Here we have 15 crystals that contain titanium. We want one whose electron–phonon coupling constant is 0.395, give or take 0.020. The runs use PBEsol in the unnamed plane-wave code, one candidate at a time.

For each candidate, earlier calculations provide the Drude plasma energy. The following table collects them.

```
candidate	structure	Drude plasma energy (eV)
HfTi2CN2	I4/mmm	6.2
TiTaAl2	I4/mmm	5.0
TiTaAl2	P4/mmm	5.2
TiTa2N3	P-6m2	3.2
ZrTiN2	P-6m2	4.4
TiMoN	Imma	4.0
Ti2CN	P4/mmm	5.9
TiAlNi2	Heusler	4.3
TiW	Cmmm	7.0
TiTaW2	Heusler	8.3
TiAlCuAg	P4mm	4.9
Ti2C	R-3m	3.7
TiTaN	P4/nmm	3.9
Zr2TiC3	P-3m1	3.3
TiIr2W	P4/mmm	6.5
```

Earlier results hold a useful hint for crystals that contain titanium. Those with a higher Drude plasma energy tend to have a larger electron–phonon coupling constant. So the Drude plasma energy guides the search. The first candidate is TiAlNi2. Its electron–phonon coupling constant comes out as 0.649. The value is above the target. Next comes Zr2TiC3, whose Drude plasma energy is lower at 3.3 eV. The result is 0.191. Linear estimate puts the Drude plasma energy at about 3.7 eV, so Ti2C (3.7 eV) is next. It gives 0.323. A linear estimate through the two most recent results gives a Drude plasma energy of about 3.9 eV. Of the candidates still available, TiTaN lies nearest at 3.9 eV, and its result is 0.404. This is the crystal we want. It took four runs to find it.